### Finding the biaxial strain in the (001) plane that gives Cs4SnS4 (P-43m) the wanted minimum direct gap

Let's find which biaxial strain in the (001) plane brings the minimum direct gap of Cs4SnS4 (P-43m) to 2.24 eV, within 0.01 eV. The calculations use PBEsol in VASP 6.6.1. Runs exist for 0, +1.2, +2.4 and +3.6 %. Those are the only settings we can pick from.

The first run, at 0 %, gives 2.32 eV.

So the opening run was at the edge of the range, and it gave too high a value. There is no room to go further out, which means every remaining candidate is on one side. We take +1.2 % next and get 2.28 eV.

If we draw a straight line through the last two runs, it reaches the target at about +2.4 %. The nearest setting we can use is +2.4 %, and that gives 2.24 eV.

This is close enough to the target of 2.24 eV, and we can stop.